Which of 14 crystals of space group Pmmm has a formation energy of −2.674 eV/atom, within 0.100 eV/atom? We calculate the formation energy for one candidate at a time with SevenNet-l3i5 in SevenNet 0.13.0. The following table gives the known mean nearest-neighbour distance of the candidates. All values are from earlier calculations.

```
candidate   mean nearest-neighbour distance (Å)
Sc2ZrAs2S2                                 2.64
In2Pt10SeC                                 2.52
Cd3Ni3Au2                                  2.77
BaMgHfTiO6                                 2.16
TaCoNiIr                                   2.62
Ti2Pb2N3F3                                 2.17
Cd2Ge2TeS3                                 2.75
Nb2CN                                      2.21
FeCoNi4Pt2                                 2.54
Na3InO2                                    2.28
CoNiIrW                                    2.57
Cd3CS                                      2.41
Hf2SiGeO8                                  1.91
HfTi2SiO8                                  1.92
```

In earlier results for crystals of space group Pmmm, the mean nearest-neighbour distance and the formation energy mostly rise together. A larger mean nearest-neighbour distance points to a higher formation energy. This guides the search.

We start with In2Pt10SeC. It gives 0.013 eV/atom. Above the target, so we move to a smaller mean nearest-neighbour distance. Hf2SiGeO8 has 1.91 Å and gives −2.704 eV/atom. This is the crystal the search looked for.